Target: an effective electron mass of 0.317 mₑ, within 0.030 mₑ, among 14 crystals of space group Pm. Each candidate is calculated separately with PBEsol in VASP 6.6.1.

Earlier calculations give the band gap of every candidate, listed below.

```
candidate	band gap (eV)
Lu2Y2S3O3	2.06
Al2GaBP2N2	0.77
K2NaTaNb2O9	1.95
K8ZnHgAs2P2	0.84
Li4H8IBr2ClO4	4.11
YSc2AlN4	1.54
Zn4Te3Se	0.80
MgHgSe2	0.43
Y6ZnSiN8	1.25
Mg3Zn5S8	2.48
Zr3Si3N8	1.89
Sc3Ga3In2N8	1.32
Ba2SeSO6	3.69
NaLaZn3CdP4	0.51
```

Past results on crystals of space group Pm point one way. A larger band gap usually comes with a larger effective electron mass, and that helps decide what to try.

Al2GaBP2N2 goes first and comes out at 0.360 mₑ. The result is above the target, so the next candidate should have a smaller band gap. NaLaZn3CdP4 has 0.51 eV and comes out at 0.314 mₑ. So this crystal is the one, and no further candidates need checking.